Among 15 crystals that contain tungsten, one with a transverse speed of sound of 2.729 km/s, within 0.030 km/s, was sought. Candidates were calculated one after another with EAM in LAMMPS.

The table below records the volume per atom of each candidate, taken from earlier calculations.

| candidate | volume per atom (Å³) |
|---|---|
| TaWMo4 (Cmme) | 16.01 |
| Ta3WMo3 (R3m) | 16.61 |
| AgW3 (P2/m) | 16.63 |
| Ta2WMo (Immm) | 16.74 |
| Ti2W5 (Fmmm) | 16.35 |
| WMo (P4/mmm) | 15.79 |
| W5Mo3 (P2) | 15.83 |
| TaW7 (P-4m2) | 16.81 |
| TaPt2W5 (P-4m2) | 16.76 |
| TiCu4W (F-43m) | 13.23 |
| ReW3 (P2/m) | 15.10 |
| Ta5W3 (P2/m) | 17.11 |
| W3Mo (Fm-3m) | 15.89 |
| TaW2Mo (Pmmm) | 16.28 |
| TaAgW2 (Cmm2) | 17.02 |

The search drew on earlier results for crystals that contain tungsten, in which a larger volume per atom mostly coincided with a lower transverse speed of sound.

The first calculation, for Ta3WMo3, returned 2.615 km/s. Since the value fell short of the target, Ti2W5 was chosen for its smaller volume per atom of 16.35 Å³. Its result was 2.685 km/s. A straight line through the last two results put the target at a volume per atom of about 16.19 Å³. Of the remaining candidates, TaW2Mo came nearest (16.28 Å³) and gave 2.718 km/s. With this result inside the tolerance, the crystal was identified and no further candidates were examined. The search used three runs.